**Searching among crystals of space group P-3m1 for a given maximum zone-centre phonon frequency without LO shift**

Among 12 crystals of space group P-3m1, the search is for a crystal with a maximum zone-centre phonon frequency without LO shift of 384.78 cm⁻¹, within 20.00 cm⁻¹, and the candidates are taken one by one and calculated with HSE06 using the unnamed plane-wave code.

As a starting point, the table below collects the bulk modulus of each candidate, as obtained in earlier calculations.

```
candidate  bulk modulus (GPa)
AlCo2Ge2                156.0
Ta2VC3                  340.6
Ta4W5                   266.1
Nb2VC3                  331.1
Y2S3                     71.7
Y3Mg2Zn                  47.9
Ti2VC3                  299.8
Y3Mg2Al                  51.7
ZrTiC2                  251.4
Y2O3                    151.4
Zr2VC3                  264.3
Ti3AsO2                 195.0
```

Earlier results for crystals of space group P-3m1 show that those with a higher bulk modulus mostly have a higher maximum zone-centre phonon frequency without LO shift, and this trend guides the choice of candidates.

The first crystal calculated is Y3Mg2Zn, which gives 236.17 cm⁻¹.

Since this is too low, a crystal with a higher bulk modulus is taken next: AlCo2Ge2, with a bulk modulus of 156.0 GPa, which gives 357.75 cm⁻¹.

The last two results, joined by a straight line, point to a bulk modulus of about 180.0 GPa. The search therefore continues with Ti3AsO2, whose bulk modulus of 195.0 GPa is the closest among those left, and obtains 440.45 cm⁻¹.

Across the three runs carried out, no crystal met the requirement. The guiding rule and the values already obtained indicate that the desired bulk modulus should lie between 156.0 GPa and 195.0 GPa, and because none of the untried candidates falls inside these bounds, the search was brought to an end. The nearest value was found for AlCo2Ge2, namely 357.75 cm⁻¹.